Question: at which biaxial strain in the (0001) plane does the volume per atom of CaGaAgSb2 (P3m1) reach 25.5 Å³, within 0.1 Å³? Calculations with PBEsol in GPAW answer it. The set of possible settings is fixed. It consists of -2, -1, 0, +1 and +2 %.

The first run is at 0 %. It gives 26.1 Å³.

Because stretching a crystal usually gives it more volume and the current value is too high, the next setting to try is −2 %. This yields 25.5 Å³.

That meets the tolerance, and the search stops after two runs.